A target band gap among crystals that contain zinc

Goal: a band gap of 0.46 eV, within 0.10 eV, among 14 crystals that contain zinc. Method: OFR2 in VASP, applied to one candidate after another. The geometries come from an earlier relaxation with HSE06.

The mean atomic mass is available for all candidates:

| candidate | structure | mean atomic mass (u) |
|---|---|---|
| ZnTe | wurtzite | 96.5 |
| Zn6TeS5 | P31m | 56.7 |
| ZnPCN | Fdd2 | 30.6 |
| ZnAlNO | Pca2_1 | 30.6 |
| ZnCu2SiTe4 | I-42m | 91.4 |
| Zn3TeS2 | Cmc2_1 | 64.6 |
| ZnGaAgSe3 | Cm | 80.0 |
| ZnSnAsP | I2_12_12_1 | 72.5 |
| MgZnSe2 | I-42d | 61.9 |
| Zn6Te5S | P31m | 88.5 |
| ZnS | wurtzite | 48.7 |
| Ta2ZnO6 | P4_2/mnm | 58.1 |
| ZnP2C | I-42d | 34.8 |
| ZnCN2 | I-42d | 26.4 |

The trend holds within crystals that contain zinc. Earlier results link a higher mean atomic mass to a smaller band gap in most cases. So the mean atomic mass guides the choice.

We start with ZnPCN. The result is 1.80 eV. The result is too high. Zn3TeS2 has a higher mean atomic mass, namely 64.6 u. It comes out at 1.87 eV. The rule of thumb does not hold for Zn3TeS2. Its result moved away from the target. Clearly, the mean atomic mass is not the only factor. We are above the target. We pick a crystal with a higher mean atomic mass. That is ZnCu2SiTe4, with 91.4 u, and it gives 0.41 eV. The target was 0.46 eV. This crystal meets it, so the search stops here.